Finding the right pressure for the density of TiTaNbRu3 (Pmm2)

For TiTaNbRu3 (Pmm2), we want a density of 11.565 g/cm³ (within 0.030 g/cm³) and ask which pressure gives it. Calculations with r2SCAN in the unnamed code were used to find out. Only the settings 0, 2, 4 and 8 GPa were possible for the runs.

The run at 8 GPa comes out at 11.644 g/cm³.

Our current value is too high. From physics we expect that pressure raises the density. Following that, we chose 2 GPa, and it gave 11.380 g/cm³.

The target lies between the results at 2 GPa and 8 GPa, so we tried 4 GPa, which lies between them. It gives 11.470 g/cm³.

In the end no setting worked. The settings 4 GPa and 8 GPa are neighbours, and 11.565 g/cm³ falls between their results, yet both miss the tolerance. The nearest is 8 GPa, giving 11.644 g/cm³, and a linear interpolation puts the target at roughly 6.2 GPa.

For reference, the following table collects every run described above in the order they were done.

| pressure (GPa) | density (g/cm³) |
|---|---|
| 8 | 11.644 |
| 2 | 11.380 |
| 4 | 11.470 |